**Search over biaxial strain in the (100) plane for a target strain normal to the plane in Sr2MnFeO6 (P4/mmm)**

At which biaxial strain in the (100) plane does the strain normal to the plane of Sr2MnFeO6 (P4/mmm) come to 1.1 %, within 0.1 %? The question was answered with PW91 calculations carried out in SIESTA. Runs are available at -1.6, -0.8, +0.8 and +1.6 % and at no other settings, which means the setting in question can only be one of these.

Starting at -0.8 %, the calculation gives 0.5 %. It is known that a crystal that is stretched in a plane usually gets thinner across it. With the current value too low, this pointed the search toward -1.6 %, and the run there gave 1.1 %. This satisfies the tolerance, and the search is complete.